Finding the strain along [11-20] under uniaxial stress at which MgSnSeC (R3m) reaches a target volume per atom

The goal is to find the strain along [11-20] under uniaxial stress that brings the volume per atom of MgSnSeC (R3m) to 21.76 Å³, with a tolerance of 0.02 Å³. Each run is an rSCAN calculation in VASP. The available runs cover -2.4, -1.6, -0.8 and 0 %, and no other settings.

At 0 %, the first calculation gives 21.81 Å³. We move to -1.6 %, since the value so far is too high and stretching a crystal usually gives it more volume. This run gives 21.64 Å³.

A linear estimate based on the last two runs points to about -0.47 %. We take the nearest available setting, -0.8 %, which gives 21.73 Å³. None of the available settings works. The results for the neighbouring settings -0.8 % and 0 % lie on either side of 21.76 Å³, each outside the tolerance. The best we can offer is -0.8 %, at 21.73 Å³. A straight line between the two results gives about -0.50 % for the target.